We seek the pressure at which In (I4/mmm) has a Drude plasma energy of 10.752 eV (tolerance 0.040 eV). The Drude plasma energy is calculated with PBE, using FLEUR. The runs are restricted to 0, 1, 2, 3 and 4 GPa, and no other settings are available.

Starting at 0 GPa, the calculation gives 10.041 eV.

Since the first run was already at an end of the range and came out too low, all remaining settings lie on one side. 2 GPa is next and gives 10.512 eV.

A straight line through the two latest results meets the target near 3.0 GPa, so the next run is at 3 GPa: 10.728 eV.

The result agrees with the target of 10.752 eV within the tolerance, so no further runs are needed.

The table below lists every run described above, in the order in which it was carried out.

```
pressure (GPa)  Drude plasma energy (eV)
0                                 10.041
2                                 10.512
3                                 10.728
```